# Screening crystals of space group P6_3mc for a target density

Which of 11 crystals of space group P6_3mc has a density of 2.94 g/cm³, to within 0.30 g/cm³? The density is calculated with PBEsol in Quantum ESPRESSO 7.5, one candidate at a time.

The mean atomic mass of each candidate is already known and is given in the table below.

\begin{tabular}{lr}
\hline
candidate & mean atomic mass (u) \\
\hline
KMgSb & 62 \\
HfC & 95 \\
MgHgSe2 & 96 \\
ZrTiMoC & 62 \\
WN & 99 \\
GaInN2 & 53 \\
MoN & 55 \\
Sc2BN3 & 24 \\
Na6ZnS4 & 30 \\
CdZnS2 & 60 \\
Na6ZnSe3S & 43 \\
\hline
\end{tabular}

We are guided by earlier results for crystals of space group P6_3mc: within this group, a higher mean atomic mass mostly goes with a higher density.

The first candidate is CdZnS2, whose density comes out at 4.59 g/cm³. To bring the value down, we move to GaInN2, whose mean atomic mass of 53 u is lower. Its result is 7.04 g/cm³. The result for GaInN2 moved away from the target, against the rule of thumb, so the mean atomic mass is not all that counts. The search goes on. Since the value is too high, we choose Na6ZnS4, with a lower mean atomic mass of 30 u, and obtain 2.36 g/cm³. The target has not been reached, and so the next choice is Na6ZnSe3S, with a higher mean atomic mass (43 u). This gives 3.04 g/cm³. That matches the target of 2.94 g/cm³, so this crystal is the one sought.